Setting the share of Ga replaced by Al to obtain a target lattice parameter a for Ga2In2AsP3 (R3m)

Our question concerns Ga2In2AsP3 (R3m): what share of Ga replaced by Al brings its lattice parameter a to 7.0756 Å, give or take 0.0004 Å? To find out, we run PBE calculations in VASP. Only 0, 25, 50, 75 and 100 % are available as settings for the runs, and any answer must be chosen from among them.

The first calculation, at 100 %, yields 7.0724 Å.

Run one took an extreme setting and fell short. Settings on one side are all that is left. Trying 75 % gives 7.0754 Å.

This lies within the tolerance of the target, so the search ends here.